At which strain along [001] under uniaxial stress does the band gap of SiO2 (P4_2/mnm) come to 4.83 eV, within 0.03 eV? Calculations with PBE in the unnamed code are used to answer this. Runs are possible at -1, 0, +1 and +2 % only, so the answer has to be one of these settings.

A first run is made at -1 % and gives 5.17 eV. A value above the target came from the very first run, which used an extreme setting. Only the settings on the opposite side are left, and +1 % is tried next, giving 4.91 eV. The last two runs, joined by a straight line, point to about +1.6 %. The run is made at +2 %, the nearest available setting, with a result of 4.78 eV. No available setting reaches the target of 4.83 eV within the tolerance. It lies between the results for the neighbouring settings +1 % and +2 %, but neither comes close enough. The closest is +2 %, with 4.78 eV, and a straight line between the two results reaches 4.83 eV at about +1.6 %.